**Which of the point defects in crystals that contain oxygen has the substitution energy we want**

The task is to find, among 9 point defects in crystals that contain oxygen, one with a substitution energy of 4.3 eV, give or take 0.3 eV. Candidates are calculated one by one with MACE-MPA-0+D3(BJ) in MACE. Earlier calculations already give the change in volume per atom of each candidate, as the table below shows.

```
candidate   crystal structure                      defect  change in volume (%)
AlGaCu2O4               P-3m1  Si-doped, cell of 32 atoms                -1.851
Na3SbO3                 I-43m   P-doped, cell of 28 atoms                 5.395
AlGaIn2O6                  Cm  Zn-doped, cell of 30 atoms                 0.337
GeSnO4                   P2/c  Cl-doped, cell of 24 atoms                 5.931
MgO                  wurtzite  In-doped, cell of 36 atoms                 2.366
Li8S3O                  Pm-3m  As-doped, cell of 48 atoms                 3.555
ZnN2O6                   Pa-3  Ga-doped, cell of 36 atoms                 0.013
Zn2SiO4                 I-42d  Sb-doped, cell of 28 atoms                 4.042
Ba3SrNb2O9              P-3m1  Ta-doped, cell of 30 atoms                -0.441
```

Previous results for point defects in crystals that contain oxygen suggest a useful rule: where the change in volume per atom is larger, the substitution energy is mostly higher too. The search makes use of this. The search opens with Zn-doped AlGaIn2O6, and the result is 0.7 eV. To bring the value up, the next choice has a larger change in volume per atom: Sb-doped Zn2SiO4, at 4.042 %, giving 5.6 eV. A linear estimate from the two latest results places the target at about 3.059 % in change in volume per atom. As-doped Li8S3O, at 3.555 %, is the closest remaining candidate, giving 3.7 eV. That brings the search to a close, empty-handed. Both the rule used to pick candidates and the results in hand indicate that the crystal sought would have a change in volume per atom in the range from 3.555 % to 4.042 %. There is, though, no candidate yet to be tried within that range. Across all three runs, the nearest figure was 3.7 eV, for As-doped Li8S3O.